Among 14 crystals that contain germanium, one with a maximum zone-centre phonon frequency without LO shift of 164.66 cm⁻¹, within 40.00 cm⁻¹, is sought. The maximum zone-centre phonon frequency without LO shift is calculated for one candidate after another with PET-OMat-S+D3(BJ) in UPET 0.3.1.

The mean atomic mass of each candidate is already known and is listed below.

```
candidate              mean atomic mass (u)
Hf3Si6Ge3N16 (P1)                     40.93
Sr2CaGa3Ge3H3 (R3)                    53.78
TiPdGe (half-Heusler)                 75.64
Zr3Ge3N8 (Imm2)                       43.12
Ti3Pt3SiGe2 (I-4m2)                  100.24
GeSnSeS3 (P3m1)                       61.08
GeSnSb4Te8 (Cm)                      121.37
MgGeN2 (R-3m)                         31.24
GeSn3Se6S2 (P-3m1)                    80.56
TiGeTe6 (C2/m)                       110.76
SrGaGeH (P3m1)                        57.75
Zn2GeSnN4 (Pc)                        47.27
LiGeBS4 (I-4)                         31.23
Cu2GeCl6 (R-3)                        45.82
```

Earlier results for crystals that contain germanium show that a higher mean atomic mass mostly goes with a lower maximum zone-centre phonon frequency without LO shift. This is used to guide the choice. The search starts with MgGeN2, giving 691.69 cm⁻¹. Too high a value is obtained, so the search moves to a higher mean atomic mass. For TiPdGe, with 75.64 u, the result is 257.11 cm⁻¹. A mean atomic mass of about 85.09 u is estimated for the target by a straight line through the last two points. GeSn3Se6S2, with 80.56 u, comes nearest and yields 327.03 cm⁻¹. The result for GeSn3Se6S2 moved away from the target, against the rule of thumb, so the mean atomic mass is not all that counts. The search is continued. Since the target has been exceeded, Ti3Pt3SiGe2 is chosen for its higher mean atomic mass of 100.24 u, and it gives 344.19 cm⁻¹. The value obtained for Ti3Pt3SiGe2 does not follow the expected tendency and moves away from the target. The mean atomic mass alone is thus not decisive, and the search proceeds. As the value is too high, TiGeTe6 is calculated next, its mean atomic mass being higher at 110.76 u. The result is 294.06 cm⁻¹. The result exceeds the target, and a candidate with a higher mean atomic mass is therefore chosen, namely GeSnSb4Te8 (121.37 u). It yields 171.72 cm⁻¹. This crystal is therefore the one sought, and the search is ended.